In this example, the question is at which strain along [001] under uniaxial stress the minimum direct gap of B4AsP3 (I-42m) reaches 2.098 eV, within 0.030 eV. To answer it, we run calculations with G0W0@HSE06 in VASP 6.6.1. For the geometry, the structures were taken as relaxed earlier with PBEsol. For this question, the allowed settings are -3, -2, -1 and 0 %. A run at any other setting is not possible.

The first calculation, at 0 %, gives 2.244 eV. Because we started at an extreme setting and the result was too high, there is only one direction left to go. Next comes −1 %, which gives 2.097 eV. At −1 % the result of 2.097 eV meets the target, and the search ends after two runs.